# Solution: choosing the shear strain between [110] and [001] that gives Ga2AsP (P-4m2) its wanted minimum direct gap

Sought is the shear strain between [110] and [001] that brings the minimum direct gap of Ga2AsP (P-4m2) to 1.455 eV, to within 0.005 eV, as calculated with GLLB-SC in GPAW 26.7.0. The crystal structures were relaxed beforehand with another method, PBE. The setting must be one of 0, +0.75, +1.5 and +2.25 %, as no other runs are possible.

Starting at 0 %, the result is 1.506 eV.

Result of the first run: too high, at an extreme setting. That leaves the settings on one side only. Next: +1.5 %, which gives 1.456 eV.

Since this lies within the tolerance of the target value, no further runs are needed.